The aim is to find which of 15 point defects in crystals that contain oxygen has a gap between filled and empty levels of 3.423 eV to within 0.200 eV. Candidates are taken one at a time and calculated with HSE06 in VASP 6.6.1.

For each candidate, the change in volume per atom from earlier calculations is listed here.

```
candidate,crystal structure,defect,change in volume (%)
MgAl2O4,Cmcm,6.25% S,7.68
GeO2,P3_121,16.7% Se,20.52
CuScO2,P6_3/mmc,"Se-doped, cell of 32 atoms",2.02
TiO2,I4_1/amd,25% Pd,0.81
InAgO2,R-3m,"Hg-doped, cell of 28 atoms",1.20
SiO2,rutile,25% Se,11.70
In2O3,R-3c,25% Au,0.62
ZnSiO3,R3m,16.7% N,1.04
MgGeO3,R-3,16.7% S,21.20
SnO2,Pa-3,"Te-doped, cell of 24 atoms",2.15
ZrO2,P2_1/c,"Ni-doped, cell of 24 atoms",-2.64
AlCuO2,P6_3/mmc,"Pd-doped, cell of 32 atoms",0.60
Li3PO4,Pmn2_1,"Br-doped, cell of 32 atoms",8.35
Sc2Si2O7,C2/m,"La-doped, cell of 33 atoms",2.93
PbTiO3,P4mm,25% V,0.90
```

Earlier results for point defects in crystals that contain oxygen show that those with a larger change in volume per atom mostly also have a larger gap between filled and empty levels. We used this to guide the choice of candidates.

First we calculate Br-doped Li3PO4 and obtain 2.216 eV.

The last result falls short, so we go to GeO2 with 16.7% Se, where the change in volume per atom is larger (20.52 %). The calculation gives 3.235 eV.

This crystal is the one the search was after. Finding it took two runs in total.